### Finding the share of N replaced by C at which Hf2Ti2NbN5 (Imm2) reaches a target density

The question: at which share of N replaced by C does the density of Hf2Ti2NbN5 (Imm2) reach 9.31 g/cm³, within 0.04 g/cm³? We answer it with r2SCAN calculations in VASP 6.6.1. The setting is limited to a fixed set. It can take 0, 40, 60, 80 and 100 %, and nothing in between.

First run: 60 %. Result: 9.17 g/cm³. That is below the target. A single run cannot tell the direction, so we also try 100 %. It gives 8.87 g/cm³. From the last two runs, a linear estimate gives about 41 %. The closest setting we can use is 40 %. This gives 9.31 g/cm³. Close enough. The search stops after three runs.

For reference, the full list of runs follows. They are in the order they were done.

```
share replaced (%)	density (g/cm³)
60	9.17
100	8.87
40	9.31
```